The aim was to find which of 14 crystals of space group Immm that contain carbon had a formation energy of -0.5494 eV/atom, within 0.0800 eV/atom. The formation energy was calculated for one candidate at a time with PBEsol in VASP 6.6.1.

For reference, the candidates' mean nearest-neighbour distances from earlier calculations were as follows.

| candidate | mean nearest-neighbour distance (Å) |
|---|---|
| Ti2NbCN2 | 2.1312 |
| Li3NiC4 | 1.7313 |
| Mg3NiC4 | 1.8092 |
| Mn3C4 | 1.7310 |
| ZrHf2C3 | 2.3051 |
| Hf3C2N | 2.2783 |
| Ga3RuC4 | 1.8118 |
| Nb3V2CN4 | 2.1080 |
| Zr2NbCN2 | 2.2473 |
| Ta3Nb2C5 | 2.2190 |
| Hf2NbCN2 | 2.2238 |
| Ta2CrC3 | 2.1476 |
| Zr2Nb3CN4 | 2.2073 |
| Ta2NbC3 | 2.2167 |

For crystals of space group Immm that contain carbon, earlier results indicated that the formation energy was mostly lower when the mean nearest-neighbour distance was larger. Candidates were picked on that basis. For Hf2NbCN2, the first candidate, the result was -1.5081 eV/atom. Since the value fell short of the target, Nb3V2CN4 was chosen for its smaller mean nearest-neighbour distance of 2.1080 Å. Its result was -1.0813 eV/atom. The result lay below the target. The next candidate, Ga3RuC4, had a smaller mean nearest-neighbour distance (1.8118 Å) and gave 0.7611 eV/atom. The search, aimed at -0.5494 eV/atom, stopped with no candidate left to try in the indicated range. The data collected and the rule guiding the search put the mean nearest-neighbour distance of the wanted crystal between 1.8118 Å and 2.1080 Å. The closest value obtained was -1.0813 eV/atom, for Nb3V2CN4.